Matching a work function within films that contain zinc

Among 9 films that contain zinc, one with a work function of 3.7 eV (tolerance 0.1 eV) is wanted. Candidates are calculated singly with PBE in VASP 6.6.1. Earlier calculations give the following values of mean nearest-neighbour distance for the candidates.

```
candidate	crystal structure	film	mean nearest-neighbour distance (Å)
Li3ZnAg2(001)	–	9 Å, Zn at the surface	2.695
Mg4ZnPd(100)	C2/m	15.1 Å	2.769
Zn3CuO4(10-10)	–	11 Å, Cu at the surface	1.939
SrZnAlSi2(11-20)	P3m1	6.2 Å	2.559
ZnBi(010)	Pbca	12.2 Å	2.696
ZnGeN2(10-10)	R-3m	4.3 Å	1.903
Mg2Zn(101)	I4/mmm	15.5 Å	2.854
Mg3Zn5Cd2(100)	–	8 Å, Cd at the surface	2.765
ZnFeNiSn(110)	P4mm	4.3 Å	2.484
```

Among films that contain zinc, a larger mean nearest-neighbour distance has mostly gone with a smaller work function in earlier results. The search uses this to pick candidates.

The search begins with ZnFeNiSn(110), whose work function is 4.4 eV. The result is above the target. We move to a larger mean nearest-neighbour distance and try Mg3Zn5Cd2(100) (2.765 Å), which gives 4.0 eV. That is too high, so a crystal with a larger mean nearest-neighbour distance comes next: Mg2Zn(101), with a mean nearest-neighbour distance of 2.854 Å. It gives 3.6 eV. The search therefore ends here, with this crystal as the one sought.